The question is at which strain along [110] under uniaxial stress the mean nearest-neighbour distance of ZnPbO2 (P4mm) reaches 2.1343 Å, within 0.0010 Å. I answered it with rev-vdW-DF2 calculations in VASP. The settings available to me are -1.2, 0, +1.2 and +2.4 %, and nothing in between.

The first run, at 0 %, gives 2.1183 Å.

The current value is too low. The relevant fact here is that stretching a crystal usually moves its atoms apart. Following it, the next setting is +1.2 %. That run gives 2.1260 Å.

Drawing a straight line through the last two points puts the target near +2.5 %. The nearest setting I can use is +2.4 %. It gives 2.1340 Å.

That result meets the target within the tolerance. No further runs are needed.